Let's find, for ScInO3 (C2/m), the thickness of a film with (100) faces at which the band gap is 1.97 eV, allowing 0.01 eV either way. The calculations are done with PBEsol in Quantum ESPRESSO. Here the choice is fixed in advance: a run is possible at 5.7, 11.5, 17.2 and 23 Å and at no other setting.

Our first run is at 23 Å, and it returns 2.10 eV.
Look at where we started: an end of the range, and the value was already too high. Only one direction is left, so we go to 11.5 Å, which gives 2.05 eV.
That went the right way but not far enough, so we go on to 5.7 Å, which gives 1.97 eV.
That is within the tolerance, so we stop.